# Selecting from crystals that contain platinum by degree of spin polarisation near the Fermi level

Using LDA in SIESTA, the degree of spin polarisation near the Fermi level is calculated for candidates from 12 crystals that contain platinum in turn until one lies within 2.0 % of 64.4 %. The following values of the mean nearest-neighbour distance come from earlier calculations on the candidates.

```
candidate             mean nearest-neighbour distance (Å)
Al2CoPt (Heusler)                                   2.537
FePt3 (Cu3Au type)                                  2.706
VPt2Se6 (P-3m1)                                     2.505
Co4NiCu2Pt (P2/m)                                   2.444
NiPt (R-3m)                                         2.579
Fe2PdPt (Pmmm)                                      2.623
VPtSi (half-Heusler)                                2.481
FeNiPt (P3m1)                                       2.481
MnFePdPt (Pmm2)                                     2.629
FeNiPt2 (P2/m)                                      2.597
Co5CuPt2 (P3m1)                                     2.463
VPt2S6 (C2/m)                                       2.359
```

The candidates are crystals that contain platinum. For such crystals that contain platinum, earlier results link a larger mean nearest-neighbour distance with a lower degree of spin polarisation near the Fermi level in most cases. The choice relies on this link.

The first candidate is FeNiPt2, with a degree of spin polarisation near the Fermi level of 59.2 %. To bring the value up, Al2CoPt is calculated next, with a smaller mean nearest-neighbour distance of 2.537 Å. It yields 28.3 %. The result for Al2CoPt moved away from the target, against the rule of thumb, so mean nearest-neighbour distance alone does not decide the outcome. The search continues. Since the value is below the target, a crystal with a smaller mean nearest-neighbour distance is chosen next. This is Co4NiCu2Pt (2.444 Å), which gives 65.0 %. This crystal meets the target, which ends the search.